### Maximum zone-centre phonon frequency without LO shift across crystals that contain strontium and the search for a target value

Using PET-OMAD-S+D3(BJ) in UPET, the maximum zone-centre phonon frequency without LO shift of 11 crystals that contain strontium is calculated one at a time until one comes to 271.06 cm⁻¹, within 30.00 cm⁻¹.

From earlier calculations, the mean nearest-neighbour distance of each candidate is already known. Here they are:

```
candidate          structure  mean nearest-neighbour distance (Å)
SrZrO3      cubic perovskite                               2.2217
SrLiHfBiO6             F-43m                               2.1982
SrHfSb2Te2              P4mm                               3.0024
SrPbAsI                 Pmm2                               2.8906
Sr2IBr3                P-6m2                               2.9424
SrNiO3                P6_3mc                               2.0127
SrPbPI                  Pmm2                               2.8362
BaSrTi2O6              Fm-3m                               2.1154
SrTiO3      cubic perovskite                               2.0916
NaSrIn3P4              P-43m                               2.6176
SrC2                    C2/c                               1.7409
```

The choice was guided by earlier results for crystals that contain strontium, where those with a larger mean nearest-neighbour distance mostly had a lower maximum zone-centre phonon frequency without LO shift.

1. The first calculation, for SrLiHfBiO6, gave 837.18 cm⁻¹.
2. The value is too high, so the next choice was NaSrIn3P4, whose mean nearest-neighbour distance is larger at 2.6176 Å. It came out at 378.38 cm⁻¹.
3. Drawing a straight line through the last two results, the target should lie near a mean nearest-neighbour distance of 2.7157 Å. The closest remaining candidate is SrPbPI (2.8362 Å), which gave 283.43 cm⁻¹.

Since that is close enough to 271.06 cm⁻¹, this crystal is the one the search was meant to find, and the search ends after three runs.